Here the search runs over crystals, not settings: 12 crystals that contain aluminium, each calculated in turn with GFN1-xTB in tblite, until one has a volume per atom of 23.1 Å³ within 0.3 Å³. We already have the mean atomic mass for all of them, as listed below.

| candidate | structure | mean atomic mass (u) |
|---|---|---|
| Al6As3P2N | P3m1 | 39 |
| AlB5P3N3 | C2 | 18 |
| Al2GaBAs4 | Cm | 54 |
| Al4GaP5 | I-4m2 | 33 |
| Al3BAs4 | Amm2 | 49 |
| AlGa3In2P6 | Pm | 54 |
| Al2Ga4SbAs4P | C2 | 65 |
| AlB4AsN4 | Cm | 20 |
| AlGa6InAs4P4 | P1 | 61 |
| GaAlP2 | Pmn2_1 | 40 |
| Al3Ga2InAsP5 | Cm | 47 |
| AlB7P8 | Imm2 | 22 |

Earlier results show a rule for crystals that contain aluminium: if the mean atomic mass is higher, the volume per atom is mostly larger too. The choice follows this rule.

1. The calculation for AlB5P3N3, the first candidate, gives 14.8 Å³.
2. The result is below the target, so we move to a higher mean atomic mass. The crystal Al2GaBAs4, at 54 u, gives 19.9 Å³.
3. Since the value is too low, the next candidate has a higher mean atomic mass: Al2Ga4SbAs4P with 65 u, giving 23.7 Å³.
4. A straight line through the last two results puts the target at a mean atomic mass of about 63 u. Of the crystals left, AlGa6InAs4P4 (61 u) comes nearest, and it gives 23.1 Å³.

That is close enough to the target of 23.1 Å³, so this crystal is the answer.